The aim is to find the biaxial strain in the (001) plane at which Hf2Ge (I4/mcm) attains a mean nearest-neighbour distance of 2.7819 Å (tolerance 0.0010 Å). Calculations with MACE-MPA-0 in MACE are used to answer this. The runs were restricted to -2, -1, 0, +1 and +2 %, and no other settings can be evaluated.

A first calculation is made at -2 %, with the result 2.7727 Å. At this stage the result is too low. It is known that stretching a crystal usually moves its atoms apart. The search therefore moves to -1 %, where the value is 2.7771 Å.

On a linear estimate from the last two runs, about +0.1 % is required. The run at 0 %, closest to this, gives 2.7823 Å. This lies within the tolerance, and the search ends here.